# Adjustment of strain along [001] under uniaxial stress to obtain a given density in Sn2SeS (Pmm2)

Calculations with PBE in VASP are used to identify the strain along [001] under uniaxial stress that brings the density of Sn2SeS (Pmm2) to 5.396 g/cm³, within 0.004 g/cm³. Results can be obtained at -1.5, -0.75, 0, +0.75 and +1.5 %, and at no other settings.

The first run, at +1.5 %, gives 5.335 g/cm³. The result so far is too low. The relation that stretching a crystal usually lowers its density determines the side on which the search continues, and the calculation at 0 % yields 5.378 g/cm³.

According to a linear estimate from the last two runs, the target lies at about −0.63 %. The calculation is carried out at −0.75 %, the nearest available setting, and produces 5.398 g/cm³. The target is thereby reached within the tolerance, and the search closes after three runs.